### Searching among crystals with the wurtzite structure for a given minimum direct gap

The task is to find, among 8 crystals with the wurtzite structure, a crystal with a minimum direct gap of 8.2 eV, to within 0.1 eV. Each candidate is calculated separately with rVV10 in VASP.

Earlier calculations provide a useful starting point. The table lists the mean nearest-neighbour distance of every candidate.

\begin{tabular}{lr}
\hline
candidate & mean nearest-neighbour distance (Å) \\
\hline
ZnS & 2.3638 \\
AlP & 2.3872 \\
BP & 1.9702 \\
BN & 1.5721 \\
InP & 2.5875 \\
GeSe & 2.6348 \\
GaP & 2.3911 \\
AlN & 1.9074 \\
\hline
\end{tabular}

For crystals with the wurtzite structure, earlier results suggest a pattern. Where the mean nearest-neighbour distance is larger, the minimum direct gap is mostly smaller. We let this guide the search.

We start the search with ZnS and obtain 1.8 eV.

That is too low, so next we pick a crystal with a smaller mean nearest-neighbour distance: BN, at 1.5721 Å. It gives 8.2 eV.

That value is near enough to the target, and we stop here with this crystal.